The question for ZnO (P4/mmm) is at which biaxial strain in the (001) plane its density reaches 4.95 g/cm³, within 0.02 g/cm³. I am answering it with rev-vdW-DF2 calculations in Quantum ESPRESSO. For this question I am limited to the settings -3, -2, -1 and 0 %, and I cannot place runs between them.

I started at 0 %, which gives 4.81 g/cm³. The value so far was too low. Since stretching a crystal usually lowers its density, I moved to -2 %, on the side this points to, and obtained 5.07 g/cm³. Fitting a line to the last two runs puts the target at about -1.1 %, so I went to -1 % as the nearest setting. It gives 4.95 g/cm³. That is close enough to the target of 4.95 g/cm³, and the search ends here.

The runs described in this report are summarised below in the order they were made.

| strain (%) | density (g/cm³) |
|---|---|
| 0 | 4.81 |
| -2 | 5.07 |
| -1 | 4.95 |